## Matching a desired band gap among films that contain lead

Among 9 films that contain lead, the search looks for one whose band gap comes to 2.65 eV, give or take 0.10 eV, calculating candidates one by one with PBEsol in VASP 6.6.1. Previous calculations supply the starting point here, namely the mean nearest-neighbour distance of each candidate:

| candidate | crystal structure | film | mean nearest-neighbour distance (Å) |
|---|---|---|---|
| Ac3Pb2(110) | – | 10 Å, Pb at the surface | 3.4079 |
| Pb2SeS(11-20) | R-3m | 4.2 Å | 2.7274 |
| Ga2Pb3Bi5(110) | – | 12 Å, Ga at the surface | 3.2697 |
| PtPb4(001) | Ccce | 13.3 Å | 2.7940 |
| ZrTiPb2O6(010) | Amm2 | 8.0 Å | 2.0174 |
| Mg2Pb(111) | antifluorite | 12.0 Å | 2.9102 |
| Ba2PbAs2(100) | Cmc2_1 | 8.9 Å | 2.9422 |
| PbF2(111) | fluorite | 13.6 Å | 2.4671 |
| Pb5TeSe2S2(11-20) | R-3m | 4.3 Å | 2.7764 |

In earlier calculations on films that contain lead, a larger mean nearest-neighbour distance has mostly been accompanied by a smaller band gap, which gives the search a sensible direction.

The first candidate is PtPb4(001), and its band gap comes out at 0.00 eV. Being too low, the result points towards a smaller mean nearest-neighbour distance, so ZrTiPb2O6(010) is tried next. Its mean nearest-neighbour distance is 2.0174 Å, and it yields 2.69 eV. The result sits close enough to the target to settle the matter, and the search ends with this crystal after two runs.